Among 13 crystals of four elements, one with a volume per atom within 0.3 Å³ of 14.9 Å³ is sought. Calculations are performed with MACE-MPA-0 in MACE 0.3.16 for a single candidate at a time. The following table gives the known mean atomic mass for every candidate.

```
candidate           mean atomic mass (u)
TaVBe2B2 (P-6m2)                    45.3
YSc2InN4 (I4/mmm)                   43.7
BaNbPO2 (P4/mmm)                    58.6
HfTaV2Si4 (Pmmm)                    71.7
La2ScFeO6 (R-3)                     47.5
Sc2ZnSnO6 (P-6m2)                   37.0
TiVCrN3 (P3m1)                      32.1
Co3Pd2MoSi3 (Amm2)                  63.3
Pt3PO4F3 (R3)                       67.0
LaZnPO (R-3m)                       62.8
Ba3HfTi2O9 (P4mm)                   55.3
LuNi2B2C (I4/mmm)                   54.3
Ta4NbV3C4 (Pm)                      84.8
```

The choice of candidates is guided by earlier results for crystals of four elements, in which a higher mean atomic mass mostly accompanies a larger volume per atom.

1. The first calculation, for LuNi2B2C, gives 10.5 Å³.
2. The value is below the target. A higher mean atomic mass is therefore sought, and HfTaV2Si4 (71.7 u) is calculated next, giving 14.7 Å³.

The search among the crystals is therefore complete, with this crystal meeting the target of 14.9 Å³.